### Finding the biaxial strain in the (0001) plane that gives Nb3MoN4 (P-6m2) a chosen volume per atom

For Nb3MoN4 (P-6m2), we search for the biaxial strain in the (0001) plane that brings the volume per atom to 10.74 Å³, allowing a deviation of 0.01 Å³. All runs use r2SCAN in VASP. Only the following settings are available for runs: 0, +0.5, +1 and +1.5 %.

We begin at 0 % and obtain 10.51 Å³. Because stretching a crystal usually gives it more volume, a result that is too low points toward +0.5 %. Running at +0.5 %, we obtain 10.59 Å³.

The linear estimate from the last two runs is about +1.44 %. The nearest setting we can use is +1.5 %, and it yields 10.74 Å³. This result is close enough to the target of 10.74 Å³, and we stop here after three runs.

For reference, all runs are collected in the following table in the order they were made.

```
strain (%)	volume per atom (Å³)
0	10.51
0.5	10.59
1.5	10.74
```